Using UPET at the PET-OMAD-S level, we looked for a crystal among 16 crystals of space group Cm that contain sulfur whose density is 3.661 g/cm³, within 0.100 g/cm³, one calculation at a time.

The candidates with their known mean atomic mass:

```
candidate	mean atomic mass (u)
Cd6Se5S	91.78
Zn3Cd3Te5S	100.29
Li2HgSnSe3S	75.27
Hg3SeS2	124.14
Zn5HgSe2S4	67.81
Zn3CdTeSeS2	72.41
CuAgGeS3	56.70
Al2GaInS6	43.09
ZnCd3Se3S	83.95
Cd6Te3Se2S	103.94
Mg2Cd2SeS3	56.07
Na2ZnSnSe3S	62.38
KNaAg4S3	65.53
Cd2Hg6SeS7	108.23
LiGaSeS	46.92
MgZn4HgSe2S4	64.38
```

Among earlier results for crystals of space group Cm that contain sulfur, those with a higher mean atomic mass mostly have a higher density, which guides the choice here.

First up is CuAgGeS3: its density comes out at 4.795 g/cm³.

That is too high, so next is a crystal with a lower mean atomic mass: Al2GaInS6, at 43.09 u. It gives 3.604 g/cm³.

This meets the target of 3.661 g/cm³, so it is the crystal in question.